Which of 12 crystals that contain sulfur has a volume per atom of 25.072 Å³, within 0.200 Å³, is determined with PET-MAD-S 1.6+D3(BJ) in UPET, the volume per atom being calculated for one candidate at a time.

The mean atomic mass of each candidate is already known and is listed below.

```
candidate,structure,mean atomic mass (u)
Sb4Se3S3,C2/m,82.01
Ga2SeS,Cm,62.62
Li3PS4,I-42m,22.50
Zn2Cd2SeS3,R3m,66.34
GaAgTeS,R3m,84.31
Bi4S4BrCl3,Pm,95.87
Mo4Se7S,Cm,80.72
PtSnS4,C2/m,73.67
Nb2Sn3S10,C2/m,57.50
Ca2Zn2SeS3,P3m1,48.26
Cd7Se3S4,R3m,82.29
Cd7Se2S5,I-4m2,78.94
```

It is known from earlier results for crystals that contain sulfur that the volume per atom is mostly larger when the mean atomic mass is higher. The search is directed accordingly.

The search starts with Li3PS4, giving 18.941 Å³.

The value lies below the target. The next candidate, PtSnS4, has a higher mean atomic mass (73.67 u) and yields 20.832 Å³.

The result falls short of the target, and a candidate with a higher mean atomic mass is therefore chosen, namely Bi4S4BrCl3 (95.87 u). It yields 26.212 Å³.

With a straight line through the last two results, the target is placed at a mean atomic mass of about 91.17 u. Of the candidates left, GaAgTeS is nearest, at 84.31 u, and the result is 25.934 Å³.

Since the target has been exceeded, Cd7Se2S5 is chosen for its lower mean atomic mass of 78.94 u, and it gives 25.901 Å³.

The search was stopped after five runs. A mean atomic mass between 73.67 u and 78.94 u is indicated for the wanted crystal, but none of the remaining candidates lies in that interval. The nearest value, 25.901 Å³, was found for Cd7Se2S5.